# Dependence of the band gap of BeSe (wurtzite) on the thickness of a film with (11-20) faces and choice of a working point

Target: a band gap of 3.20 eV for BeSe (wurtzite), within 0.03 eV, reached by adjusting the thickness of a film with (11-20) faces. Method: PBE, in VASP. We can perform runs at 3.7, 7.3, 11 and 14.6 Å, but at no other settings.

Starting at 14.6 Å, the result is 3.10 eV.

At the outer end of the range, the first run fell short of the target. This leaves one direction open, and the protocol continues with 7.3 Å. The value obtained there is 3.22 eV. The deviation from the target is now within the tolerance. The search therefore ends after two runs.